We search 12 crystals that contain molybdenum for one with a longitudinal speed of sound of 5.5 km/s within 0.1 km/s, calculating the longitudinal speed of sound with SevenNet-0 in SevenNet 0.13.0 for one candidate at a time. We collect the mean nearest-neighbour distance of the candidates, taken from earlier calculations, in the following table.

```
candidate              mean nearest-neighbour distance (Å)
HfVMoC2 (R3m)                                        2.132
Ti2MoGe2 (P4/mbm)                                    2.572
ReMoO6 (P4mm)                                        1.822
WMoO6 (P2_1)                                         1.831
TiMoC (R3m)                                          2.107
ZrHfW3Mo (R3m)                                       2.850
TiTaMo (I4mm)                                        2.771
Ta3WMo2 (Amm2)                                       2.736
Ti2Mo2SiC3 (P6_3/mmc)                                2.194
Zr2MoN3 (P-3m1)                                      2.244
TaMoC2 (P4/mmm)                                      2.213
FeCo2MoP2 (P-62m)                                    2.243
```

We rely on earlier results for crystals that contain molybdenum, in which a larger mean nearest-neighbour distance mostly accompanies a lower longitudinal speed of sound, to select among the candidates.

1. We start with ReMoO6, whose longitudinal speed of sound comes out at 6.8 km/s.
2. Being above the target, this points to a crystal with a larger mean nearest-neighbour distance, and Zr2MoN3, at 2.244 Å, yields 6.4 km/s.
3. Since the result is too high, the next candidate has a larger mean nearest-neighbour distance. For Ti2MoGe2 (2.572 Å), we obtain 5.5 km/s.

The result identifies this crystal as the one sought.